Search among crystals that contain arsenic for a set Young's modulus

Which of 8 crystals that contain arsenic has a Young's modulus of 265.8 GPa, to within 8.0 GPa? Each candidate is calculated in turn with PET-OMAD-S+D3(BJ) in UPET.

Earlier calculations give the following mean nearest-neighbour distance for the candidates:

| candidate | structure | mean nearest-neighbour distance (Å) |
|---|---|---|
| SbAsTe2Se | P2_1/m | 2.823 |
| In3SbAsP | Imm2 | 2.609 |
| GaInAs2 | Pmm2 | 2.483 |
| B2AsN | P-4m2 | 1.763 |
| BAs | zinc blende | 2.052 |
| Al5In2As6P | Cm | 2.435 |
| HfRhAs | half-Heusler | 2.581 |
| In3AsP2 | Imm2 | 2.534 |

In earlier results for crystals that contain arsenic, those with a larger mean nearest-neighbour distance have mostly had a lower Young's modulus. This trend, which holds for crystals that contain arsenic, is used to guide the choice.

First, In3AsP2 is calculated: 75.9 GPa. The result falls short of the target, so a crystal with a smaller mean nearest-neighbour distance is needed. BAs, with 2.052 Å, gives 263.2 GPa. With this result the crystal sought has been found, and the search ends.